# Setting the pressure to reach a wanted lattice parameter a for Ga2SeS (P-6m2)

In this exercise we ask at which pressure the lattice parameter a of Ga2SeS (P-6m2) reaches 3.671 Å, within 0.003 Å. We answer it with PBE+D3(BJ) calculations in GPAW. The available settings are limited to 0, 1, 2 and 3 GPa.

As a starting point we take 0 GPa, which gives 3.692 Å.

With the result too high, we use a piece of physics: pressure usually shortens the lattice parameters. That puts the next setting at 1 GPa, and the calculation gives 3.671 Å. The result falls within the tolerance, so the search is finished after two runs.